Target: a band gap of 0.794 eV for Sc5AlInN7 (Cm), within 0.007 eV. Setting: biaxial strain in the (001) plane. Method: revPBE in SIESTA. Before these calculations, all structures had been relaxed with r2SCAN. Calculations are available only at -2.4, -1.6, -0.8 and 0 %.

The first run, at −0.8 %, gives 0.761 eV.

The value lies below the target. A second run, at −2.4 %, gives 0.652 eV and shows the direction.

Drawing a straight line through the last two results points to about −0.32 %. At the nearest setting, 0 %, the result is 0.793 eV.

This is within the tolerance of the target, so the search stops.